We want the share of Ag replaced by K at which AgCl (rock salt) has a band gap of 0.938 eV, within 0.080 eV. The calculations for this are done with PBEsol in Quantum ESPRESSO. For this question, the runs are limited to 0, 25, 50, 75 and 100 %. Other settings cannot be computed here.

We start at 0 % and get 0.723 eV. Here is what we know so far: the first run used the end of the range, and its value is too low. The remaining settings all lie on one side of it. Trying 25 % next, we get 0.925 eV. This falls within the tolerance, so the search is finished.